The question is at which share of Al replaced by In the density of Al4Sb3As (P-43m) reaches 5.631 g/cm³, within 0.080 g/cm³. I answered it with PBEsol calculations in VASP 6.6.1. Calculations can only be done at 0, 25, 50, 75 and 100 %.

Starting at 0 %, the result is 4.117 g/cm³. The opening run was at the limit of the settings and gave too low a value. All other settings are therefore on the same side, and 25 % came next. It returned 4.577 g/cm³. Drawing a straight line through the last two results gives roughly 82 %. The next run is at 75 %, the nearest available setting, and gives 5.342 g/cm³. The straight line through the two most recent points crosses the target at about 94 %. Running at 100 %, the nearest option, gives 5.652 g/cm³. That result is within the tolerance of the target, which ends the search.